To find a minimum direct gap of 3.3 eV within 0.2 eV among 11 crystals of three elements, the candidates are calculated one by one with PBEsol in FLEUR. The geometries had been optimized with r2SCAN prior to the calculations reported here. Each candidate's mean atomic mass is known in advance and appears in the following table.

```
candidate         structure  mean atomic mass (u)
InAlSb2                 R3m                    96
MgGeO3                  R-3                    29
RbAgCl2               P-3m1                    66
YSF                    R-3m                    47
BaLiF3     cubic perovskite                    40
K3AuO                 Pm-3m                    66
Ca5SeS4                C2/m                    41
RbK2Cl3                Immm                    45
Be4Se3O               P-43m                    36
LiTaO3                 R-3c                    47
SrCa2As2              P-3m1                    64
```

Within crystals of three elements, earlier results link a higher mean atomic mass to a smaller value of minimum direct gap in most cases. The candidates are chosen accordingly. First, BaLiF3 is calculated, giving a minimum direct gap of 6.6 eV. To bring the value down, the next candidate is RbAgCl2, with a higher mean atomic mass of 66 u. Its result is 2.5 eV. The last two results, joined by a straight line, point to a mean atomic mass of about 61 u. SrCa2As2, with 64 u, is the closest remaining candidate and gives 1.7 eV. The result for SrCa2As2 moved away from the target, against the rule of thumb, so the mean atomic mass does not account for everything. The search continues. Because the result is too low, YSF is calculated next. Its mean atomic mass of 47 u is lower, and it yields 3.4 eV. This is the crystal that was looked for, and the search ends.